Finding a suitable longitudinal speed of sound among crystals that contain boron

This example searches 11 crystals that contain boron for a longitudinal speed of sound of 6.9 km/s, within 0.1 km/s. Using GPAW 26.7.0 with PBEsol, we calculate the candidates one by one.

For each candidate, the mean nearest-neighbour distance is known from earlier calculations:

```
candidate,structure,mean nearest-neighbour distance (Å)
Al2BSbAs2,I-4m2,2.36
GaBAs2,I-42d,2.19
CuBTe2,I-42d,2.34
B3BiSbAs,P3m1,2.17
B2SbAs,P3m1,2.12
Ti2AlB,P6_3/mmc,2.36
TiVB2,P4/mmm,2.18
Lu2HfB6,R-3m,2.06
YB2,P6/mmm,2.15
ZrHfSiB,P4/mmm,2.55
MgHf2B6,R-3m,2.03
```

For crystals that contain boron, a larger mean nearest-neighbour distance has mostly gone together with a lower longitudinal speed of sound in earlier results. We use this to decide which candidate to try.

The first candidate is CuBTe2, with a longitudinal speed of sound of 4.7 km/s.

As the value falls short of the target, a crystal with a smaller mean nearest-neighbour distance is chosen next. This is Lu2HfB6, at 2.06 Å, and the result is 6.9 km/s.

That is close enough to 6.9 km/s, and the search ends with this crystal.